At which strain along [1-100] under uniaxial stress does the density of PtSn (NiAs type) come to 12.52 g/cm³, within 0.01 g/cm³? This is found out here by a series of calculations with MACE-MPA-0, carried out in MACE. The choice of settings is limited, since a run can be set up only at -2, -1, 0, +1 and +2 %.

First, the calculation is run at 0 %, giving 12.45 g/cm³. A value that is too low has been obtained. As stretching a crystal usually lowers its density, the next run is made at −1 %. This run yields 12.48 g/cm³.

From the last two runs, a straight line gives about −2.3 % for the target. The closest available setting, −2 %, is chosen, and 12.52 g/cm³ is found. The difference from the target, 12.52 g/cm³, is now within the tolerance, so the search can be ended.